The aim is to find the pressure that gives Fe3CoNi2 (Pmmm) a lattice parameter c of 7.5541 Å, within 0.0070 Å. This is worked out with a series of calculations using PBE in VASP 6.6.1. Results can be obtained for 0, 2.5, 5 and 7.5 GPa and nothing in between.

A first calculation at 5 GPa yields 7.5374 Å.

The value so far is too low. Since pressure usually shortens the lattice parameters, the next setting to try is 0 GPa, which gives 7.6079 Å.

The target sits between what 0 GPa and 5 GPa gave, so the next run goes in between, at 2.5 GPa, and yields 7.5728 Å.

Neither 2.5 GPa nor 5 GPa works. These neighbouring settings give results on either side of the target of 7.5541 Å, but both fall outside the tolerance. The best we can do is 5 GPa, which gives 7.5374 Å, while a straight line between the two results crosses the target at about 3.8 GPa.

For reference, here are all the runs, in the order they were carried out.

```json
[
  {"pressure (GPa)": 5, "c (Å)": 7.5374},
  {"pressure (GPa)": 0, "c (Å)": 7.6079},
  {"pressure (GPa)": 2.5, "c (Å)": 7.5728}
]
```